There are 9 candidates, all of them films with (0001) faces that contain lanthanum. We want one with a work function of 3.0 eV, accurate to 0.1 eV. The calculations use PBEsol, run in VASP 6.6.1.

Before starting, we collect the mean nearest-neighbour distance of each candidate. These results come from earlier calculations and appear in the table below.

| candidate | crystal structure | film | mean nearest-neighbour distance (Å) |
|---|---|---|---|
| La2Al3In3(0001) | – | 9 Å, In at the surface | 2.9507 |
| Ca2La3(0001) | – | 15 Å, Ca at the surface | 3.6507 |
| La3Ce2(0001) | – | 15 Å, Ce at the surface | 3.4789 |
| La(0001) | – | 12 Å, La at the surface | 3.5272 |
| LaAu3(0001) | P6_3/mmc | 9.4 Å | 2.9413 |
| LaAl3(0001) | – | 9 Å, Al at the surface | 2.8533 |
| La2Al3Au3(0001) | – | 9 Å, Au at the surface | 2.8027 |
| LaY(0001) | – | 12 Å, Y at the surface | 3.4221 |
| LaSm(0001) | – | 12 Å, Sm at the surface | 3.6416 |

Earlier results for films with (0001) faces that contain lanthanum show a trend. Those with a larger mean nearest-neighbour distance mostly have a smaller work function. We use this to guide the choice.

1. First we take La2Al3In3(0001). Its work function is 3.7 eV.
2. That value is too high. A larger mean nearest-neighbour distance should help, so we try Ca2La3(0001) (3.6507 Å). The result is 3.1 eV.

The result agrees with the target 3.0 eV within the tolerance. The search ends with this crystal after two runs.